### Biaxial strain in the (0001) plane needed for a target strain normal to the plane in AlBN2 (R3m)

Search over biaxial strain in the (0001) plane for AlBN2 (R3m). Goal: strain normal to the plane = 0.23 % within 0.05 %. Runs: PBEsol, Quantum ESPRESSO 7.5. Runs are available only at -1.6, -0.8, +0.8 and +1.6 %.

The first calculation, at −1.6 %, gives 0.48 %. Value so far is too high. Since a crystal that is stretched in a plane usually gets thinner across it, the next setting is +0.8 %, which gives −0.24 %. Estimate by straight line: −0.77 %. Next run at −0.8 %: 0.24 %. That meets the tolerance. No further runs needed.